# Finding the biaxial strain in the (001) plane that gives Ba2RuPbO6 (P4/mmm) a chosen mean nearest-neighbour distance

The task is to find the biaxial strain in the (001) plane at which Ba2RuPbO6 (P4/mmm) has a mean nearest-neighbour distance of 2.2199 Å, to within 0.0020 Å. The calculations use SevenNet-l3i5 in SevenNet 0.13.0. Only the following settings are available for runs: -2.4, -1.2, 0, +1.2 and +2.4 %.

Starting at 0 %, we find 2.2241 Å. Because stretching a crystal usually moves its atoms apart, a result that is too high points toward -2.4 %. Running at -2.4 %, we obtain 2.2073 Å. The target lies between the results at -2.4 % and 0 %, so we try -1.2 %, which lies between them. It gives 2.2153 Å. The available settings -1.2 % and 0 % are neighbours, and the target of 2.2199 Å lies between their results, yet neither result is within the tolerance. The closest of the two is 0 %, with 2.2241 Å. A straight line between the two results reaches the target at about -0.6 %.